Using LDA in GPAW, we look through 12 crystals that contain aluminium one by one for a bulk modulus of 91.42 GPa, within 6.00 GPa.

Earlier calculations provide the volume per atom for every candidate, shown here.

| candidate | volume per atom (Å³) |
|---|---|
| Al4CoOs3 (Im-3m) | 12.728 |
| Al2AuPd (Heusler) | 14.613 |
| TiAlCu2 (Heusler) | 12.829 |
| AlInCu2O4 (C2/m) | 11.435 |
| ZrAlAu (half-Heusler) | 19.915 |
| Al4AsP3 (P-43m) | 20.634 |
| Li2AlGaTe4 (I-4) | 28.365 |
| Al2CoRu (P4/mmm) | 12.021 |
| GaAlP2 (P-4m2) | 20.086 |
| Ti2AlB6 (R-3m) | 8.172 |
| Al2CuIr (P4/mmm) | 12.914 |
| Al4Co3Os (Im-3m) | 11.656 |

Previous results for crystals that contain aluminium point to a trend: a larger volume per atom mostly comes with a lower bulk modulus. The search follows this trend. A first calculation, for Al2CuIr, yields a bulk modulus of 192.06 GPa. The result is too high. Choosing a larger volume per atom, we take Al4AsP3, whose volume per atom is 20.634 Å³, and get 86.52 GPa. This is the crystal we were looking for, so the search ends here.